**The maximum zone-centre phonon frequency without LO shift across crystals of space group Cmmm and how to hit a target**

This section looks for a crystal among 14 crystals of space group Cmmm whose maximum zone-centre phonon frequency without LO shift is 729 cm⁻¹, give or take 20 cm⁻¹. Candidates are calculated one by one with PBE in CP2K.

The volume per atom of every candidate is already known from earlier calculations. The table below collects these values.

| candidate | volume per atom (Å³) |
|---|---|
| MoSiO4 | 9.6 |
| HfSn3O8 | 12.8 |
| Ti2AlGa | 16.0 |
| ScTaO4 | 12.0 |
| Nb2O5 | 14.1 |
| GeSn3O8 | 12.1 |
| ZrSi | 18.3 |
| HfTiCo4Ge4 | 14.4 |
| ZrHf | 22.7 |
| TiGeO4 | 10.3 |
| TiCO4 | 8.6 |
| LiZr2InNi | 18.8 |
| TiW | 16.1 |
| TiSiO4 | 9.4 |

The choice is guided by earlier results for crystals of space group Cmmm: those whose volume per atom is larger mostly have a maximum zone-centre phonon frequency without LO shift that is lower.

The search opens with HfTiCo4Ge4, and its maximum zone-centre phonon frequency without LO shift is 348 cm⁻¹. Since the result is below the target, the next candidate should have a smaller volume per atom. We pick TiCO4 (8.6 Å³), which gives 862 cm⁻¹. A linear estimate through the two most recent results gives a volume per atom of about 10.1 Å³. Of the candidates still available, TiGeO4 lies nearest at 10.3 Å³, and its result is 772 cm⁻¹. A linear estimate from the last two results points to a volume per atom near 11.1 Å³. The nearest remaining candidate is ScTaO4, at 12.0 Å³, which yields 794 cm⁻¹. This moves away from the target despite the rule of thumb, a reminder that the volume per atom is only a rough guide. We continue with ScTaO4 set aside. With the result above the target, we try HfSn3O8, whose volume per atom of 12.8 Å³ is larger. Its result is 717 cm⁻¹. This is the crystal we were looking for, so the search stops here.